At which pressure does the density of SrTiO3 (cubic perovskite) come to 4.92 g/cm³, within 0.02 g/cm³? This is answered by PBE calculations carried out in the unnamed plane-wave code. Only -2, -1, 0, 0.3, 0.7, 1.5, 3, 5 and 10 GPa are supported as settings for new runs.

A first run is made at 0 GPa, giving 4.99 g/cm³. It is known that pressure raises the density. With the current value too high, -2 GPa was therefore chosen next, and 4.93 g/cm³ was obtained. Since the target is reached within the tolerance, the search is complete.